### Determination of the share of Ge replaced by Sn yielding a specified volume per atom for GeSiC2 (P-6m2)

The question is at which share of Ge replaced by Sn the volume per atom of GeSiC2 (P-6m2) comes to 16.33 Å³, within 0.10 Å³. It was answered by calculations with r2SCAN+rVV10 using the unnamed plane-wave code. No settings other than 0, 33.3, 66.7 and 100 % can be used in the calculations.

Initially, a value of 17.07 Å³ was obtained at 100 %. Since the first run, at the outermost setting, gave too high a value, only one direction was left open. Accordingly, 66.7 % was examined next, and 16.30 Å³ was obtained. As this falls within the tolerance, no further settings were examined.